Si5SnC6 (P3m1): setting effective electron mass by biaxial strain in the (0001) plane

At which biaxial strain in the (0001) plane does Si5SnC6 (P3m1) reach an effective electron mass of 0.901 mₑ, within 0.005 mₑ? Runs with GFN1-xTB in tblite answer this. Runs are possible only at -2.4, -1.2, 0, +1.2 and +2.4 %.

First run at +1.2 % gives 0.814 mₑ. The value falls short of the target. A probe at +2.4 % returns 0.792 mₑ. A straight line through the last two runs reaches the target near −3.5 %. Nearest available setting −2.4 % gives 0.900 mₑ. The target is met within tolerance after three runs. No further runs.